Which pressure gives ScInO3 (C2/m) a mean nearest-neighbour distance of 2.0408 Å, within 0.0020 Å? Each run is a PBEsol calculation in SIESTA. Runs are limited to 0, 2.5, 5 and 10 GPa.

The first run, at 0 GPa, gives 2.0548 Å. The value so far is too high. Since pressure usually brings the atoms closer together, the next setting is 2.5 GPa, which gives 2.0455 Å. Right direction, not far enough. Next at 5 GPa: 2.0369 Å. No setting meets the tolerance. The target of 2.0408 Å lies between the results for 2.5 GPa and 5 GPa, two neighbouring settings, but neither is close enough. The closer one is 5 GPa, at 2.0369 Å. A straight line between the two results reaches 2.0408 Å at about 3.9 GPa.